**The biaxial strain in the (0001) plane that gives Mo2SeS3 (P3m1) a chosen effective hole mass**

The question here is at which biaxial strain in the (0001) plane the effective hole mass of Mo2SeS3 (P3m1) reaches 0.613 mₑ, within 0.020 mₑ. It is answered with LAK calculations in VASP 6.6.1. Atomic positions and cells were taken from a prior relaxation with PBE+D3(BJ). Calculations for this entry are available only at -3, -1.5, 0, +1.5 and +3 %.

The first run, at −1.5 %, gives 0.822 mₑ.

The result is above what is sought. To learn which way the setting should change, a second calculation is done at 0 %, which gives 0.733 mₑ.

By a linear estimate from the last two runs, the target should lie near +2.0 %. Using the closest available setting, +1.5 %, gives 0.671 mₑ.

A straight line through the last two runs reaches the target at about +2.9 %. The nearest available setting is +3 %, which gives 0.626 mₑ.

This result lies within the tolerance, and the search ends.